Search over the biaxial strain in the (001) plane for a target density of MgCd2 (C2/m)

Calculations with PBEsol in VASP were used to establish the biaxial strain in the (001) plane at which MgCd2 (C2/m) attained a density of 6.787 g/cm³, with a tolerance of 0.010 g/cm³. The grid of settings comprised -1, 0, +1 and +2 % only.

The initial setting was 0 %, giving 6.708 g/cm³.

The value obtained so far was too low. Since stretching a crystal usually lowers its density, the next run used -1 %, which gave 6.789 g/cm³.

This was within the tolerance, and the search ended.

An interpolation of the results indicated that exactly 6.787 g/cm³ would be obtained at roughly -0.98 %.